The minimum direct gap of Ba3Zr2S7 (I4/mmm) as a function of biaxial strain in the (001) plane

The goal is a minimum direct gap of 0.73 eV for Ba3Zr2S7 (I4/mmm), within 0.01 eV. We vary the biaxial strain in the (001) plane and calculate with PBE in SIESTA. Calculations are available only at -2.4, -1.6, -0.8 and 0 %.

The first run, at 0 %, gives 0.76 eV.

The search began at an end of the available settings. That result exceeds the target. The next candidate is -1.6 %, on the only side left. It yields 0.71 eV.

A linear estimate from the last two runs gives about -0.96 %. We run at -0.8 %, the closest setting, and obtain 0.73 eV.

The tolerance is met, and the search ends here.